**Na4BrCl3 (I4/mmm): volume per atom against biaxial strain in the (100) plane**

Runs with MACE-MPA-0+D3(BJ) in MACE are used to find the biaxial strain in the (100) plane at which Na4BrCl3 (I4/mmm) reaches a volume per atom of 23.416 Å³. A deviation of up to 0.040 Å³ is accepted. The settings available for runs are -0.75, 0, +0.75 and +1.5 %, and no others.

We start at 0 %. The result is 22.828 Å³. The current value is too low. The next setting follows from physics, because stretching a crystal usually gives it more volume. We choose +0.75 %. It yields 23.115 Å³. By a linear estimate, the target lies at about +1.54 %. The next run is at +1.5 %, the nearest available setting. It yields 23.403 Å³. This is close enough to the target of 23.416 Å³. The search is complete.